Which of the crystals that contain sulfur has the maximum atomic spin moment we are after

Among 10 crystals that contain sulfur, I looked for one with a maximum atomic spin moment of 6.8 μB, within 0.3 μB, calculating one at a time with PBEsol in FLEUR.

I have listed the density of states near the Fermi level for every candidate below, as known from earlier calculations.

| candidate | structure | DOS within 0.2 eV of the Fermi level (states/eV per atom) |
|---|---|---|
| Cr2CuS4 | P2/m | 0.5 |
| GdS | zinc blende | 1.9 |
| CoPb3S4 | Cmmm | 0.5 |
| Sm2TeS2 | P-3m1 | 3.1 |
| InCo3BiS2 | R-3m | 0.5 |
| YFeS3 | cubic perovskite | 0.8 |
| GdS | rock salt | 0.8 |
| NbV2MoS6 | R3 | 0.7 |
| Co3Ge2S2 | R-3m | 0.6 |
| Sr2VReS6 | Fm-3m | 0.5 |

To choose, I relied on what earlier results show for crystals that contain sulfur: where the density of states near the Fermi level is higher, the maximum atomic spin moment is mostly larger too. First up was YFeS3, with a result of 2.2 μB. With the result too low, GdS (zinc blende) came next because of its higher density of states near the Fermi level (1.9 states/eV per atom). It gave 6.8 μB. The target is met by GdS (zinc blende), with 6.8 μB, and the search needed two runs.